# Tuning the bulk modulus of V (bcc) through the share of V replaced by W

We search for the share of V replaced by W that gives V (bcc) a bulk modulus of 245.72 GPa within 7.00 GPa. The bulk modulus is calculated with PBEsol in VASP 6.6.1. Only the settings 0, 25, 50, 75 and 100 % are available for calculation.

At 75 %, the first run yields 296.52 GPa. The value lies too high. To find which way to go, the next run is at 25 %, and it gives 229.08 GPa. The results at 25 % and 75 % bracket the target. A run at 50 %, between them, gives 265.26 GPa. No available setting meets the target of 245.72 GPa within the tolerance. The target falls between the results for 25 % and 50 %, which are adjacent settings. Of these two, 25 % comes closest, with 229.08 GPa. Linear interpolation places the target at about 36 %.